This search asks at which strain along [010] under uniaxial stress the volume per atom of Ge3SnSe2S2 (Pm) reaches 23.129 Å³, within 0.003 Å³. rev-vdW-DF2 calculations in VASP answer it. Runs exist only at the following settings: -2.4, -1.2, 0, +1.2 and +2.4 %.

A first run at 0 % returns 23.166 Å³. The current value is too high, and stretching a crystal usually gives it more volume. The search therefore continues with -1.2 %, where it finds 23.136 Å³. The direction is right but the step is too small. A run further on, at -2.4 %, gives 23.128 Å³. With this result inside the tolerance, the search is complete. An interpolation between the runs places the exact value of 23.129 Å³ near -2.25 %.